Using r2SCAN in the unnamed plane-wave code, we search for the pressure that brings the lattice parameter c of Ti2SiPbO8 (P3m1) to 9.6143 Å, accepting any result within 0.0050 Å. The calculations can be done at 0, 1, 2, 3 and 4 GPa and at no other settings.

At 0 GPa, the starting point, the result is 9.6663 Å. Our current value was too high. Physics helps here: pressure usually shortens the lattice parameters. That fixes the side of the next setting, 1 GPa, and the run there gave 9.6384 Å.

A straight line through the last two runs reaches the target at about 1.9 GPa. The nearest setting available is 2 GPa, and it gives 9.6115 Å. The value is within the tolerance, and we stopped the search at this point, after three runs in total.